For MnAlGe (P4/nmm), the question is which thickness of a film with (100) faces brings the density of states near the Fermi level to 0.560 states/eV per atom, within 0.020 states/eV per atom. This is answered by calculations with LDA in CP2K. All structures used here were relaxed beforehand with PBEsol. Runs are limited to 3.8, 5.8, 7.7 and 9.6 Å, and no intermediate settings are available.

At 7.7 Å, the starting point, the result is 0.618 states/eV per atom.
Because this is above the target and one run cannot show the trend, a second run at 3.8 Å is needed. It yields 0.865 states/eV per atom.
The last step went the wrong way, so the next run is at 9.6 Å, on the other side. It gives 0.550 states/eV per atom.
This agrees with the target of 0.560 states/eV per atom within the tolerance, and the search ends after three runs.